### Films that contain carbon: locating a crystal with a prescribed ionisation energy

To identify a crystal with an ionisation energy of 3.9 eV (tolerance 0.1 eV) among 8 films that contain carbon, revPBE calculations were run in SIESTA for one candidate at a time. Structural relaxation had been carried out beforehand with PBEsol, and those structures were used without change. For each candidate, the band gap was already available from earlier calculations and is listed here.

| candidate | crystal structure | film | band gap (eV) |
|---|---|---|---|
| Al3Ga10C2(0001) | – | 12 Å, Al at the surface | 0.15 |
| Si2GeC(100) | Pmn2_1 | 10.1 Å | 0.30 |
| MoSi3C4(11-20) | P3m1 | 4.6 Å | 0.18 |
| ZrSiC2(11-20) | P6_3mc | 6.6 Å | 0.71 |
| Rb4PdPtC4(11-20) | P-3m1 | 8.0 Å | 0.96 |
| Si4GeC3(010) | Cm | 6.4 Å | 0.64 |
| VAlC2(11-20) | P6_3mc | 4.9 Å | 0.43 |
| VGaC2(11-20) | P6_3mc | 6.6 Å | 0.44 |

Earlier results for films that contain carbon had shown a tendency for those with a larger band gap to have a lower ionisation energy, and the search made use of this.

Starting with Rb4PdPtC4(11-20), we obtained 2.0 eV. The result was too low, so a crystal with a smaller band gap was chosen next: VAlC2(11-20), with a band gap of 0.43 eV. It gave 4.2 eV. According to a linear estimate, the target corresponded to a band gap of about 0.50 eV. The next candidate was VGaC2(11-20) (0.44 eV), which gave 3.9 eV. With this result, the crystal that was looked for had been found.